The aim here is to find the share of Ti replaced by Sn at which TiO2 (P6_222) has a volume per atom of 20.16 Å³, within 0.20 Å³. The calculations use SevenNet-l3i5 in SevenNet 0.13.0. Keep in mind that results exist only at 0, 33.3, 66.7 and 100 %.

Starting at 100 %, we get 23.61 Å³. An extreme setting was tried first. The value there is too high. Only one direction is left open. Setting 66.7 % is run next. It yields 22.59 Å³. The direction was right, the distance not yet. The next run, at 33.3 %, gives 21.57 Å³. Still short of the target, though moving the right way. Going on to 0 % gives 20.21 Å³. This lands within the tolerance around the target of 20.16 Å³, so no further runs are needed.